Searching crystals that contain bromine for a target maximum zone-centre phonon frequency without LO shift

Here the question is which of 13 crystals that contain bromine gives a maximum zone-centre phonon frequency without LO shift of 76.33 cm⁻¹. A deviation of 10.00 cm⁻¹ is allowed. The maximum zone-centre phonon frequency without LO shift is calculated candidate by candidate, using PBEsol in VASP 6.6.1.

The mean nearest-neighbour distance of every candidate is known from earlier calculations. Here they are.

\begin{tabular}{lr}
\hline
candidate & mean nearest-neighbour distance (Å) \\
\hline
KHfPBr2 (P-6m2) & 2.706 \\
Li5BrCl4 (I4/mmm) & 2.505 \\
Cs3I2Br (I4/mmm) & 3.694 \\
Cs2YCuBr6 (Fm-3m) & 2.885 \\
CuAgBrCl (P3m1) & 2.381 \\
Rb2PdBr4 (P4/mmm) & 2.737 \\
CsSrBr3 (cubic perovskite) & 3.196 \\
Cu4BrN (P-43m) & 1.873 \\
BaSrBrN (R3m) & 2.813 \\
TlPbBr3 (cubic perovskite) & 3.153 \\
PbBr2 (fluorite) & 3.149 \\
Cu3BrCl2 (I4/mmm) & 2.454 \\
Rb2SnI4BrCl (I4mm) & 2.976 \\
\hline
\end{tabular}

Earlier results cover crystals that contain bromine. In them, the maximum zone-centre phonon frequency without LO shift is mostly lower where the mean nearest-neighbour distance is larger. This helps decide which candidate to try.

TlPbBr3 is calculated first. The result is 110.14 cm⁻¹. The value is too high. The next crystal, CsSrBr3, has a larger mean nearest-neighbour distance: 3.196 Å. It gives 176.17 cm⁻¹. This step went the wrong way. CsSrBr3 was chosen for its mean nearest-neighbour distance, but the result moved away. The mean nearest-neighbour distance alone does not decide. The search continues. To bring the value down, you take Cs3I2Br, with a larger mean nearest-neighbour distance (3.694 Å), and obtain 73.40 cm⁻¹. That is close enough to 76.33 cm⁻¹. So this crystal is the answer. It took three runs.